We looked among 13 crystals that contain molybdenum for one whose minimum direct gap came to 1.70 eV, within 0.03 eV, calculating one candidate after another with PBEsol in Elk. The calculations started from structures that had already been relaxed with PBE+D3(BJ). Before the search, the mean atomic mass was on hand for all candidates:

| candidate | structure | mean atomic mass (u) |
|---|---|---|
| MoSeS | P-3m1 | 69.0 |
| MoSeS | P6_3mc | 69.0 |
| Mo2TeSeS2 | P3m1 | 77.1 |
| WMoSeS3 | P3m1 | 75.8 |
| WMoSe2S2 | P3m1 | 83.6 |
| MoSe2 | P6_3/mmc | 84.6 |
| Mo2Te3Se | P3m1 | 108.9 |
| MoS2 | P6_3/mmc | 53.4 |
| MoSeS | R3m | 69.0 |
| W3MoS8 | P-6m2 | 75.3 |
| MoTeSe | P-3m1 | 100.8 |
| Mo2TeSe2S | P3m1 | 84.9 |
| WMoS4 | P-6m2 | 68.0 |

Earlier results for crystals that contain molybdenum showed that those with a higher mean atomic mass mostly had a smaller minimum direct gap, and this guided the choice.

First came Mo2TeSeS2, and its minimum direct gap turned out to be 0.53 eV. Since the value was below the target, MoS2 was tried next, with a lower mean atomic mass of 53.4 u. The result was 1.70 eV. With that result, the search had found its crystal after two runs.